Question: which of 15 crystals that contain indium has an effective electron mass of 0.55 mₑ, within 0.02 mₑ? Method: PBEsol in the unnamed code, one candidate per run. For each candidate, the band gap is known from earlier calculations. The values follow.

```
candidate,structure,band gap (eV)
Y3In2N5,Immm,0.887
Y2ScInN4,R3m,0.779
Y2InN3,P-3m1,1.243
AlInCdO4,R3m,1.047
AlGaIn2Cd2O8,R3m,0.847
ScInC3N6,R3c,2.699
Sc3GaIn2N6,P3m1,0.964
Sc3Al2InN6,C2/m,0.775
Ga3In4AsP6,Cm,0.733
Al3Ga2In3As2P6,P1,1.061
Al3Ga2InSb6,Pm,0.467
YInCdO4,R3m,1.007
Al2In4AsP5,Pmm2,1.056
AlInCd2O5,P6_3/mmc,0.322
Sc2AlInO6,P-6m2,2.484
```

For crystals that contain indium, the band gap and the effective electron mass mostly rise together. Earlier results show this. The choice of the next candidate follows it.

1. First candidate: Al3Ga2InSb6, with an effective electron mass of 0.04 mₑ.
2. Below the target. The search turns to Sc2AlInO6, whose band gap is 2.484 eV, a larger value. Its result is 0.55 mₑ.

This crystal is the one sought. The search ends.